For MgZnO2 (P3m1), runs with SevenNet-0+D3(BJ) in SevenNet search for the thickness of a film with (11-20) faces that brings the mean nearest-neighbour distance to 1.943 Å, within 0.001 Å. At settings other than 4.9, 6.5, 8.2 and 9.8 Å, no runs can be done.

At 4.9 Å, the first run gives 1.922 Å. Starting from an extreme setting gave a value that was too low. That leaves settings on one side only, and 8.2 Å comes next, with a result of 1.939 Å. Since the last step fell short, the next run goes further, to 9.8 Å, and gives 1.943 Å. The target of 1.943 Å is met within the tolerance, and the search is complete after three runs.